Here we search 12 crystals that contain rhodium for a volume per atom of 12.0 Å³, allowing 0.3 Å³ either way. Every calculation is a PBE+U run in VASP 6.6.1, made for one candidate before moving on.

The mean atomic mass of each candidate is already known and is given in the table below.

| candidate | mean atomic mass (u) |
|---|---|
| NiRh2F8 (P2_1/c) | 37.9 |
| Gd3Rh5B2 (P4/mbm) | 100.8 |
| Mn3RhO6 (P2_1/c) | 36.4 |
| Eu3Rh8B6 (Fmmm) | 79.1 |
| EuAl3GaRh (Pmma) | 67.6 |
| LiNiRhO4 (Imma) | 33.2 |
| EuRh6Si3Ge (P-6m2) | 84.2 |
| CaCrRhO4 (P2_12_12_1) | 37.0 |
| EuRh3Ge7 (R-3c) | 88.1 |
| Gd2Y6Rh5B12 (C2/m) | 59.7 |
| Mn7AgRh2O12 (C2) | 40.5 |
| Sm2MnRhO6 (P2_1/c) | 55.5 |

Previous results for crystals that contain rhodium suggest that a higher mean atomic mass generally accompanies a larger volume per atom. The choice of candidate is guided by this.

Take Eu3Rh8B6 first. Its calculated volume per atom is 14.1 Å³. Since the value is too high, we choose Gd2Y6Rh5B12, with a lower mean atomic mass of 59.7 u, and obtain 14.6 Å³. Contrary to the rule of thumb, Gd2Y6Rh5B12 takes us further from the target. Clearly the mean atomic mass does not settle the matter alone, and we continue. To bring the value down, we move to Mn3RhO6, whose mean atomic mass of 36.4 u is lower. Its result is 10.8 Å³. Drawing a straight line through the two most recent results, we expect the target near a mean atomic mass of 43.8 u. The closest remaining candidate is Mn7AgRh2O12, at 40.5 u, which yields 12.0 Å³. So this is the crystal we were seeking, and no further candidates need be examined.